The ionisation energy of SiGe (Pmma) depends on the thickness of a hydrogen-capped film with (100) faces, and HSEsol runs in VASP 6.6.1 are used to find where it reaches 5.466 eV, within 0.030 eV. Before these calculations, all structures had been relaxed with PBEsol. The set of permitted settings is limited to 3.9, 5.9, 7.9 and 9.8 Å.

Starting at 9.8 Å, the run returns 4.940 eV. With the first run at an end of the range and its value too low, only one direction is left to explore. The workflow continues with 7.9 Å: 5.011 eV. Not far enough yet, so the search continues in the same direction to 5.9 Å, which gives 5.150 eV. The result moved toward the target but fell short, so the next run is at 3.9 Å, further on. It gives 5.469 eV. The target of 5.466 eV is met within the tolerance after four runs.